The question is at which biaxial strain in the (001) plane the in-plane stress of ScRu (CsCl type) reaches 2.789 GPa, within 0.300 GPa. Calculations with PET-MAD-S 1.6 in UPET answer it. Calculations are available only at -1, -0.5, +0.5 and +1 %, so the answer must be chosen from these settings.

A first calculation at −0.5 % yields −1.188 GPa.

Because more stretching needs more tensile stress, a value that is too low calls for a move to +1 %. That setting gives 2.624 GPa. This meets the target of 2.789 GPa within the tolerance, and no further runs are needed.